Which of these 12 crystals of space group I-42d has a density of 4.50 g/cm³, within 0.07 g/cm³? We calculate the density with PET-OMAD-S in UPET, one candidate at a time.

The mean atomic mass of all candidates is known beforehand and is given in the table.

```
candidate  mean atomic mass (u)
LiInTe2                      94
MgCdO2                       42
TlCuSe2                     106
AgInTe2                     119
GaInP2                       62
Ga2SbP                       73
ZnGeP2                       50
LiInSe2                      70
AlCuTe2                      86
BeSnSb2                      93
KInS2                        55
MgGeAs2                      62
```

Earlier results for crystals of space group I-42d suggest a trend: a higher mean atomic mass usually comes with a higher density. The choice of candidates follows this trend. The search starts at KInS2, and the density we obtain is 3.19 g/cm³. That is too low, so we turn to a crystal with a higher mean atomic mass: AlCuTe2, with 86 u. It gives 5.32 g/cm³. A linear estimate from the last two results points to a mean atomic mass near 74 u. The closest remaining candidate is Ga2SbP (73 u), which gives 5.10 g/cm³. That is too high, so we turn to a crystal with a lower mean atomic mass: GaInP2, with 62 u. It gives 4.53 g/cm³. So this crystal fits the target within the tolerance, and we stop here.